## Screening crystals of space group R3m for a set value of mean nearest-neighbour distance

Candidates from a set of 14 crystals of space group R3m are calculated in turn, with PBEsol in the unnamed plane-wave code, until one has a mean nearest-neighbour distance within 0.030 Å of 2.132 Å. For all candidates, the mean atomic mass is known in advance. The values are as follows.

\begin{tabular}{lr}
\hline
candidate & mean atomic mass (u) \\
\hline
Ga7As5P2 & 66 \\
HfNbC & 94 \\
HgGeSb2 & 129 \\
SrCaIr3O8 & 64 \\
HfVN2 & 64 \\
CoNi3Cu4 & 61 \\
In2Au2SnSb & 144 \\
ScInCdO4 & 48 \\
Ga4In3As7 & 82 \\
Zr2W2C3 & 84 \\
Al2In3As5 & 77 \\
BSbAsP & 60 \\
HfTiSi & 85 \\
Al4In3As4P3 & 60 \\
\hline
\end{tabular}

The choice is guided by earlier results for crystals of space group R3m. In these, a higher mean atomic mass mostly accompanies a larger mean nearest-neighbour distance.

HfTiSi is calculated first and gives a mean nearest-neighbour distance of 2.493 Å. This is too high, so a crystal with a lower mean atomic mass is next: ScInCdO4, with 48 u. It gives 2.104 Å. This crystal fulfils the condition. The search ends after two runs.